The question is which of 11 crystals of space group P1 that contain arsenic reaches a bulk modulus of 57.9 GPa, with a tolerance of 2.0 GPa. Candidates are calculated individually with PET-OMat-S in UPET.

The formation energy of each candidate is known from earlier calculations and is listed below.

```
candidate      formation energy (eV/atom)
Ga6As3PN2                          -0.296
Ni4BiAs3P4                         -0.216
ZnCdSn2As2P2                       -0.148
AlGa2In3As6                        -0.296
CuAg2HgAs2S6                       -0.112
Al7Sb3AsP3                         -0.372
Al7Sb2As2P3                        -0.421
AlGa5As4P2                         -0.384
Al4Sb2AsP                          -0.308
Al5Ga4In3As12                      -0.354
CdAg2HgAs2S6                       -0.203
```

The candidates are crystals of space group P1 that contain arsenic. For such crystals of space group P1 that contain arsenic, earlier results link a higher formation energy with a lower bulk modulus in most cases. The choice relies on this link.

The first candidate is Al7Sb3AsP3, with a bulk modulus of 64.1 GPa. Since the value is above the target, a crystal with a higher formation energy is chosen next. This is Al4Sb2AsP (-0.308 eV/atom), which gives 59.5 GPa. This crystal meets the target, which ends the search.